Sought: one of 11 crystals that contain arsenic with an effective electron mass of 0.130 mₑ, within 0.010 mₑ. Candidates are calculated one at a time with r2SCAN in VASP. The crystal structures had been relaxed with PBE before these calculations. Values of the band gap, taken from earlier calculations, are listed for all candidates.

| candidate | structure | band gap (eV) |
|---|---|---|
| Li2Pt4BiAsO8 | P4mm | 0.809 |
| Al3Sb2As | P3m1 | 0.736 |
| PbAs2S4 | Pnma | 0.953 |
| CaBe2AsP | C2/m | 0.903 |
| Ga2In3AsP4 | R3m | 0.727 |
| AlIn5As4P2 | Pm | 0.432 |
| Al4AsP3 | Amm2 | 1.672 |
| Al2Ga2Sb3As | Pm | 0.431 |
| Al2Ga2As3P | Cm | 1.301 |
| Li3SbAs2O6 | C2/m | 0.797 |
| TaNbAs2O10 | P4mm | 3.731 |

Within crystals that contain arsenic, earlier results show band gap and effective electron mass mostly rising together, a larger band gap with a larger effective electron mass. This guides the search.

Starting with Ga2In3AsP4 gives an effective electron mass of 0.067 mₑ. The result lies below the target, so PbAs2S4 is tried next, as its band gap is larger (0.953 eV). It gives 0.276 mₑ. The last two results, joined by a straight line, suggest a band gap of about 0.795 eV. The nearest candidate still available is Li3SbAs2O6 at 0.797 eV. It gives 0.434 mₑ. Li3SbAs2O6 gives a result further from the target, contrary to the rule of thumb. So more than band gap matters. To bring the value down, we select Al3Sb2As, whose band gap of 0.736 eV is smaller, and obtain 0.123 mₑ. The result is within the tolerance. This crystal is the one sought, found after four runs.